Which biaxial strain in the (0001) plane gives Zr3SeS5 (R3) the wanted maximum zone-centre phonon frequency without LO shift

I looked for the biaxial strain in the (0001) plane at which the maximum zone-centre phonon frequency without LO shift of Zr3SeS5 (R3) comes to 331.61 cm⁻¹, within 0.80 cm⁻¹, using r2SCAN+D3(BJ) in the unnamed plane-wave code. The setup allows runs at -1, -0.5, 0, +0.5 and +1 % and at no other settings.

Starting at 0 % gives 324.22 cm⁻¹. Since the result is too low and a single run shows no direction, I ran +0.5 % next. It gives 320.30 cm⁻¹. A linear estimate through the last two runs gives about −0.94 %. −1 % is the nearest setting there, with 331.94 cm⁻¹. That is within the tolerance of the target, so the search ends here.

All runs described above are listed below in the order they were made.

| strain (%) | max. phonon at Γ, no LO shift (cm⁻¹) |
|---|---|
| 0 | 324.22 |
| 0.5 | 320.30 |
| −1 | 331.94 |